Goal: a transverse speed of sound of 1.80 km/s, within 0.07 km/s, among 14 crystals of two elements. Candidates are run singly with PET-OMat-S+D3(BJ) in UPET. The table lists the volume per atom of every candidate, taken from earlier calculations.

\begin{tabular}{lr}
\hline
candidate & volume per atom (Å³) \\
\hline
MgS (zinc blende) & 22.2 \\
HgTe (wurtzite) & 35.2 \\
TeSe11 (C2) & 25.7 \\
CdS (wurtzite) & 25.2 \\
BaSe3 (P4/mbm) & 26.8 \\
BN (zinc blende) & 5.9 \\
GaAs (Pa-3) & 21.0 \\
GaF3 (R-3c) & 11.9 \\
CdTe (wurtzite) & 34.7 \\
ZnTe (wurtzite) & 28.2 \\
Na2S (antifluorite) & 22.3 \\
BaO (rock salt) & 21.6 \\
MgS (wurtzite) & 22.2 \\
In2Te5 (I4/m) & 33.5 \\
\hline
\end{tabular}

In earlier results for crystals of two elements, the volume per atom and the transverse speed of sound mostly move in opposite directions. A candidate with a larger volume per atom is therefore expected to have a lower transverse speed of sound.

The search starts with BaO: transverse speed of sound is 2.56 km/s. CdS follows, chosen for its larger volume per atom of 25.2 Å³. Result: 1.83 km/s. The result lies within the tolerance, so the search stops at this crystal.